Thickness of a film with (11-20) faces as a means of setting the surface energy of Sb (R-3m)

For Sb (R-3m), the question is which thickness of a film with (11-20) faces brings the surface energy to 0.54 J/m², within 0.01 J/m². This is answered by calculations with PBEsol in VASP. Runs are limited to 4.3, 8.7, 13 and 17.3 Å, and no intermediate settings are available.

The first run, at 4.3 Å, gives 0.36 J/m².

At the extreme setting used first, the value was too low. Settings on one side are therefore the only ones left, and 13 Å was tried next. It gave 0.52 J/m².

Since the last step moved toward the target but fell short, the next setting is 17.3 Å, further along. The result is 0.54 J/m².

The target value is thus reached within the tolerance, and the search ends at this point.